Question: which pressure brings the mean nearest-neighbour distance of La2MgBiO6 (R-3) to 2.10 Å, within 0.01 Å? We use PET-MAD-S 1.6 calculations in UPET to find out. You can run the calculation at 0, 4, 8 and 12 GPa, but at no other setting.

First we calculate at 0 GPa. This gives 2.15 Å. With 8 GPa we get 2.10 Å. We chose this setting because the last value was too high and pressure usually brings the atoms closer together. The run at 8 GPa gives 2.10 Å. This is within the tolerance, so the search ends after two runs.